The aim here is to find the strain along [1-100] under uniaxial stress at which the volume per atom of Ba2LaTaO6 (R-3) reaches 15.865 Å³, to within 0.003 Å³. This was done with calculations using PBEsol in the unnamed code. The calculations were limited to the settings 0, +0.8, +1.6 and +2.4 %. Any answer therefore refers to one of these values rather than to a point in between.

The first run, at 0 %, gives 15.856 Å³.
It is known that stretching a crystal usually gives it more volume. As the result up to this point was too low, this pointed towards +0.8 %, which gave 15.863 Å³.
This lies close enough to the target of 15.865 Å³, and the search was therefore stopped after two runs.